Which biaxial strain in the (001) plane gives Ca3WO6 (P2_1/c) a mean nearest-neighbour distance of 2.0713 Å, allowing 0.0010 Å? The answer comes from calculations with SevenNet-l3i5, run in SevenNet. Runs can only be done at -0.8, 0, +0.8 and +1.6 %. Nothing in between is available.

The search begins at +0.8 %, with a result of 2.0747 Å.

So far the result is too high. It is known that stretching a crystal usually moves its atoms apart. This points to -0.8 % as the next setting, and it gives 2.0620 Å.

Joining the last two results by a straight line gives about +0.37 % for the target. At 0 %, the nearest setting, the result is 2.0683 Å.

The target lies between the results for 0 % and +0.8 %, two neighbouring settings, but neither result is within the tolerance. The closest is 0 %, with 2.0683 Å. A straight line between the two results reaches 2.0713 Å at about +0.38 %.

All runs from this section appear below in the order of calculation.

| strain (%) | mean nearest-neighbour distance (Å) |
|---|---|
| 0.8 | 2.0747 |
| -0.8 | 2.0620 |
| 0 | 2.0683 |